## Finding a given mean nearest-neighbour distance among crystals that contain nickel

Which of 13 crystals that contain nickel has a mean nearest-neighbour distance of 2.492 Å within 0.009 Å? Candidates calculated in turn with PET-OMat-S using UPET. Table of candidates with mean atomic mass, known in advance:

```
candidate    structure  mean atomic mass (u)
Al4Ni8BiSb3         Cm                  72.0
Y2MnNiPb2        P-4m2                 117.6
Ni2CuAg3Sn2         Pm                  92.7
HfNi2SnO6           R3                  51.1
NiPtRu2          P-6m2                 114.0
Cs2NiBrCl5        I4mm                  64.6
Al6NiRh2Ru3       Cmmm                  60.8
BaLaNi2S6        Fm-3m                  58.6
NbNi4Sn          F-43m                  74.4
Al4Ni5Cu        P4/mmm                  46.5
TiNiRuW           P4mm                  97.9
Al2CoNi         I4/mmm                  42.9
BaNi2P2         I4/mmm                  63.3
```

Among crystals that contain nickel, those with a higher mean atomic mass have mostly had a larger mean nearest-neighbour distance in earlier results, so the search uses mean atomic mass as a guide. First candidate: HfNi2SnO6. Mean nearest-neighbour distance: 2.050 Å. To bring the result up, NiPtRu2 is calculated next, with a higher mean atomic mass of 114.0 u. It gives 2.594 Å. Linear estimate puts the mean atomic mass at about 102.2 u, so TiNiRuW (97.9 u) is next. It gives 2.547 Å. A line through the last two points gives mean atomic mass near 79.1 u. NbNi4Sn, at 74.4 u, is nearest. Result 2.547 Å. Above target, so lower mean atomic mass next: Cs2NiBrCl5, mean atomic mass 64.6 u, gives 2.595 Å. Cs2NiBrCl5 moved the result away from the target, against the rule of thumb. Mean atomic mass does not decide alone. Search continues. As the value is too high, BaLaNi2S6 is calculated next, its mean atomic mass being lower at 58.6 u. The result is 2.492 Å. This crystal fits. No further candidates checked.